Search over strain along [001] under uniaxial stress for a chosen minimum direct gap in Si3Ge (Fmm2)

Question: at which strain along [001] under uniaxial stress does the minimum direct gap of Si3Ge (Fmm2) reach 0.933 eV, within 0.010 eV? Answered by calculations with mBJ in VASP. The crystal structures were relaxed beforehand with PBEsol. Settings that can be run are limited to -1.5, -1, -0.5 and 0 %.

At 0 % the first run gives 1.010 eV. The starting setting was the end of the available range, and its value was too high. The search can move in one direction only. Next: -1 %, giving 0.845 eV. A straight line through the last two runs reaches the target at about -0.47 %. Nearest available setting -0.5 %: 0.928 eV. That meets the target 0.933 eV within tolerance. Search stopped after three runs.